We want to find the pressure at which CoPtSi2 (Pm) has a lattice parameter b of 3.3863 Å, to within 0.0040 Å, using PET-OMat-S in UPET. The settings open to us are 0, 3, 6 and 12 GPa, and no runs are possible in between.

A first run at 3 GPa comes out at 3.4051 Å. Our current value is too high. Physics points the way here: pressure usually shortens the lattice parameters. Following that, we moved to 6 GPa and obtained 3.3842 Å. This meets the tolerance, and the search is finished.